This section determines the biaxial strain in the (110) plane at which the density of LaIn2Sn (P4/mmm) reaches 7.266 g/cm³, within 0.007 g/cm³, using PBE calculations in VASP 6.6.1. Runs can be carried out at 0, +0.5, +1 and +1.5 %, and at no other setting.

Starting at +1 %, the calculation returns 7.220 g/cm³.

The value obtained so far is too low. Since stretching a crystal usually lowers its density, the next run uses +0.5 %, which gives 7.268 g/cm³. This is within the tolerance, and the search ends after two runs.